**Finding the biaxial strain in the (0001) plane that gives Al2GaInO6 (R3) the wanted mean nearest-neighbour distance**

The aim here is to find the biaxial strain in the (0001) plane at which Al2GaInO6 (R3) has a mean nearest-neighbour distance of 1.9228 Å, within 0.0020 Å. The calculations use PBEsol in VASP. Runs exist for -1.5, -0.75, 0, +0.75 and +1.5 % and for no other settings.

We start at 0 %, which gives 1.9131 Å. The value so far is too low. Since stretching a crystal usually moves its atoms apart, the next setting to try is +0.75 %, which gives 1.9218 Å. This is close enough to the target of 1.9228 Å, and the search ends after two runs.